### The volume per atom of Mn3TeO6 (R-3) as a function of biaxial strain in the (11-20) plane

Our task is to find the biaxial strain in the (11-20) plane that brings the volume per atom of Mn3TeO6 (R-3) to 11.937 Å³, within 0.010 Å³. Each trial is a calculation with PBEsol, run in VASP. The choice is restricted. Runs are possible at -2.25, -1.5, -0.75 and 0 %, and not at values in between.

Our first run is at 0 %. It yields 12.019 Å³. Here the result is too high. Since stretching a crystal usually gives it more volume, we can tell where to look rather than guess. The next run uses -0.75 %, and it yields 11.932 Å³. This meets the target of 11.937 Å³ within the tolerance. The search took two runs.